## On the biaxial strain in the (0001) plane required for a given density of ZnCdTeSe (R3m)

The aim was a density of 5.27 g/cm³ for ZnCdTeSe (R3m), to within 0.01 g/cm³, by adjusting the biaxial strain in the (0001) plane. The calculations used PBE in VASP. No settings other than -1.6, -0.8, 0, +0.8 and +1.6 % can be used for the runs.

At 0 %, the calculation gives 5.38 g/cm³. At this point the result is too high. It is known that stretching a crystal usually lowers its density, so the search moves to +1.6 %. This gives 5.27 g/cm³. With the result inside the tolerance, the search stops at this point.